Among 14 crystals of two elements, one with a longitudinal speed of sound of 2.7 km/s (tolerance 0.2 km/s) is wanted. Candidates are calculated singly with PBEsol in GPAW 26.7.0. The mean atomic mass is available for each candidate beforehand:

| candidate | structure | mean atomic mass (u) |
|---|---|---|
| PtSn2 | fluorite | 144.17 |
| SiS2 | P3_221 | 30.74 |
| AuSn | R-3m | 157.84 |
| WMo | CsCl type | 139.90 |
| InN | zinc blende | 64.41 |
| Si7Sn | I-42m | 39.41 |
| TiAl | P4/mmm | 37.42 |
| V2Al | I4/mmm | 42.96 |
| Pt3Sn | Cu3Au type | 175.99 |
| SiSe2 | P3_221 | 62.01 |
| SrGa2 | P6/mmm | 75.69 |
| NaBr | rock salt | 51.45 |
| Li3P | Fm-3m | 12.95 |
| NbGe | rock salt | 82.77 |

In earlier results for crystals of two elements, the longitudinal speed of sound is mostly lower where the mean atomic mass is higher. The search relies on this within these crystals. The search begins with SiS2, whose longitudinal speed of sound is 4.9 km/s. Above the target, so the search turns to a higher mean atomic mass. NbGe, at 82.77 u, yields 5.4 km/s. This runs against the rule of thumb. The result for NbGe lies further from the target, so the mean atomic mass does not tell the whole story. Since the value is too high, we choose AuSn, whose mean atomic mass is higher at 157.84 u. The result is 2.8 km/s. This is the crystal the search was looking for.